At which share of Ge replaced by Sn does the lattice parameter a of La2Zn6Ge3 (P-62m) reach 7.73 Å, within 0.02 Å? We answer this with PBEsol calculations in VASP. Only the settings 0, 33.3, 66.7 and 100 % are available, so the search is limited to these values.

We start at 66.7 % and get 7.84 Å.

That is too high. One run does not show which way to go, so a second run follows at 0 %. It gives 7.61 Å.

From the last two runs, a linear estimate points to 35 %. Rounding to the nearest available setting, we run at 33.3 % and obtain 7.72 Å.

The value lies within the tolerance of the target, so no further runs are needed.

The runs described above are summarized below in the order they were performed.

```
share replaced (%)  a (Å)
66.7                 7.84
0                    7.61
33.3                 7.72
```